Target: a density of 5.258 g/cm³ for Zr2Ge2SnC (I-4m2), to within 0.008 g/cm³, by varying the biaxial strain in the (001) plane. Calculations were done with PBE in CP2K 2026.2. Only -4.5, -3, -1.5 and 0 % can be used as settings for the runs.

Starting at 0 %, we obtain 5.234 g/cm³. The current value is too low. As stretching a crystal usually lowers its density, −3 % is the sensible next step, and it gives 5.312 g/cm³. A straight line through the last two runs reaches the target at about −0.9 %. The nearest available setting is −1.5 %, which gives 5.274 g/cm³. The target of 5.258 g/cm³ is bracketed by −1.5 % and 0 %, which sit next to each other among the settings. Neither result is within the tolerance. −1.5 % is the nearer, at 5.274 g/cm³, and a straight line between the two reaches the target at about −0.9 %.